The aim is to find the biaxial strain in the (11-20) plane at which SiO2 (P6_222) has a strain normal to the plane of -2.0 %, within 0.2 %. The runs use PET-MAD-S 1.6 in UPET 0.3.1. The possible settings are -2, -1, +1 and +2 %. Values between them were not calculated.

The search starts at -2 %. This gives 2.1 %.

So far the value was too high. The search moved to +1 % because a crystal that is stretched in a plane usually gets thinner across it. This run gave -1.0 %.

The last two runs define a straight line. It meets the target at about +2.0 %. The next run is at +2 %, the nearest setting. The result is -2.0 %.

The value is within the tolerance of the target, so the search stopped.